Which of the crystals of the CsCl type has the wanted maximum zone-centre phonon frequency without LO shift

Calculations in the unnamed plane-wave code with PBEsol give the maximum zone-centre phonon frequency without LO shift of one candidate at a time. The search covers 9 crystals of the CsCl type. The target is 207.9 cm⁻¹, within 3.0 cm⁻¹. We start from earlier calculations. They give the following volume per atom for the candidates.

\begin{tabular}{lr}
\hline
candidate & volume per atom (Å³) \\
\hline
LaMg & 29.805 \\
MnPt & 14.555 \\
CoRu & 12.024 \\
ZrRu & 16.877 \\
YZn & 21.818 \\
MgMo & 16.511 \\
CdAg & 18.081 \\
CdAu & 18.269 \\
CdCu & 15.296 \\
\hline
\end{tabular}

The choice is guided by earlier results. In crystals of the CsCl type, a larger volume per atom mostly comes with a lower maximum zone-centre phonon frequency without LO shift.

The search begins with CdAu. It gives 122.3 cm⁻¹. Below target, so the search turns to a smaller volume per atom. CoRu has 12.024 Å³ and gives 218.8 cm⁻¹. Draw a straight line through the last two results. It reaches the target near a volume per atom of 12.729 Å³. The closest remaining candidate is MnPt (14.555 Å³), which gives 207.2 cm⁻¹. It meets the tolerance. This crystal is the answer, found after three runs.